### A wanted mean nearest-neighbour distance among crystals of two elements

Question: which of 9 crystals of two elements reaches a mean nearest-neighbour distance of 1.865 Å, within 0.020 Å? Candidates are taken one by one and calculated with r2SCAN+D3(BJ) in GPAW. We already have the mean atomic mass for all candidates, as listed here.

```
candidate     structure  mean atomic mass (u)
Be2C       antifluorite                 10.01
GaAs               Pa-3                 72.32
InSe              P-6m2                 96.90
LaPb3        Cu3Au type                190.13
AsI3                R-3                113.91
HgI2           P4_2/nmc                151.46
ZnSe             P4/nmm                 72.18
CuS            wurtzite                 47.80
HgI              I4/mmm                163.75
```

The choice is guided by a trend seen earlier for crystals of two elements. Those with a higher mean atomic mass mostly show a larger mean nearest-neighbour distance. For AsI3, the first candidate, the result is 2.694 Å. Since the value lies above the target, we take Be2C, whose mean atomic mass is lower at 10.01 u. Its result is 1.871 Å. Since this lies within the tolerance, the search ends with this crystal.